# Searching crystals of two elements for a target density

We search among 12 crystals of two elements for one with a density of 8.167 g/cm³ within 0.200 g/cm³, computing one candidate at a time with RPBE+D3 in VASP 6.6.1.

The candidates and their known mean atomic mass are:

```
candidate	structure	mean atomic mass (u)
HfO2	P4_2/mnm	70.2
PbTe	rock salt	167.4
TaS2	CdI2 type	81.7
ZnS	wurtzite	48.7
Cu3Au	Cu3Au type	96.9
KBr	rock salt	59.5
MnSn2	I4/mcm	97.5
MoTe2	P6_3/mmc	117.0
MoSe2	P6_3/mmc	84.6
TaF3	ReO3 type	59.5
TaSe2	CdI2 type	113.0
Nb2N	P-3m1	66.6
```

Earlier results for crystals of two elements show that those with a higher mean atomic mass mostly have a higher density. This guides the choice of the next candidate.

Candidate one is TaS2, which yields 6.946 g/cm³. Since the result is too low, we go to a higher mean atomic mass: MnSn2, at 97.5 u, gives 8.214 g/cm³. The value meets the target of 8.167 g/cm³ within the tolerance, so this crystal is the one we want.